The question here is at which strain along [110] under uniaxial stress the minimum optical phonon frequency of BeO (P4_2/mnm) reaches 184.89 cm⁻¹, within 0.50 cm⁻¹. I answered it with LDA calculations in VASP 6.6.1. Keep in mind that we can run it at -2, -1, 0, +1 and +2 %, and at no other setting.

Starting at 0 %, the result was 181.12 cm⁻¹.

That is too low, and from one run alone it isn't clear which way to go, so the second run was at +1 %. It gave 183.69 cm⁻¹.

That step went the right way but not far enough, so the next run was at +2 %, further on. It gave 185.98 cm⁻¹.

The two neighbouring settings +1 % and +2 % give results on either side of 184.89 cm⁻¹, and neither is within the tolerance. The better of them is +2 %, with 185.98 cm⁻¹. A straight line between the two results meets the target at about +1.5 %, which falls between the available settings.

Here are all the runs described above, in the order I made them.

| strain (%) | min. optical phonon at Γ (cm⁻¹) |
|---|---|
| 0 | 181.12 |
| 1 | 183.69 |
| 2 | 185.98 |